This section searches 11 sheets that contain tellurium for an ionisation energy of 5.056 eV within 0.020 eV. Each candidate is calculated in turn with PBE+D3(BJ) in VASP 6.6.1.

The following table shows the band gap of each candidate, taken from earlier calculations.

| candidate | form | band gap (eV) |
|---|---|---|
| InTe | 2 layers | 0.958 |
| MnBiSbTe4 | 2 layers | 0.300 |
| Sc4Te3Se3 | single layer | 0.537 |
| As2Te3 | single layer | 0.648 |
| CrGeTe3 | single layer | 0.208 |
| MnBi2Te4 | 2 layers | 0.462 |
| SbAsTe2Se | 2 layers | 0.533 |
| MoTe4Br | single layer | 1.029 |
| Bi4Te5Se | 2 layers | 0.514 |
| Cr2SiGeTe6 | 2 layers | 0.313 |
| Bi2Te3 | parallel, Te over a deeper Te | 0.564 |

Earlier results establish a rule that holds for sheets that contain tellurium: the band gap and the ionisation energy mostly rise together. This rule steers the search.

The search starts at As2Te3, whose ionisation energy is 4.696 eV.

To bring the result up, we take a crystal with a larger band gap, namely InTe at 0.958 eV. Its result is 5.055 eV.

The result matches the target within the tolerance, which identifies this crystal as the one sought.